Calculations with SCAN+rVV10 in VASP serve to find the biaxial strain in the (10-10) plane at which the band gap of SrBi2O6 (P-31m) equals 1.563 eV within 0.005 eV. Runs could be performed at 0, +1.5, +3 and +4.5 % and at no other settings.

The search starts at 0 %, which gives 1.621 eV.

The first run, at the extreme end of the available settings, gives a value above the target, so only the settings on one side remain. The next is +3 %, which gives 1.560 eV.

With this value inside the tolerance, no further runs are needed.